We sought the pressure at which the volume per atom of ZnS (R3m) reaches 17.795 Å³, within 0.090 Å³, using PET-MAD-S 1.6 calculations in UPET 0.3.1. Within this study, runs can be made at 0, 3, 6 and 9 GPa and at no other setting.

Starting from 0 GPa, we obtain 19.596 Å³. At this stage the result was too high. It is known that pressure lowers the volume per atom, so 6 GPa was chosen next, giving 18.293 Å³. At 9 GPa, the setting closest to the linear estimate of 8.3 GPa, the result is 17.784 Å³. This lies within the tolerance, and the search for 17.795 Å³ ended after three runs.

For completeness, the table below gives every run described above in chronological order.

```
pressure (GPa)  volume per atom (Å³)
0                             19.596
6                             18.293
9                             17.784
```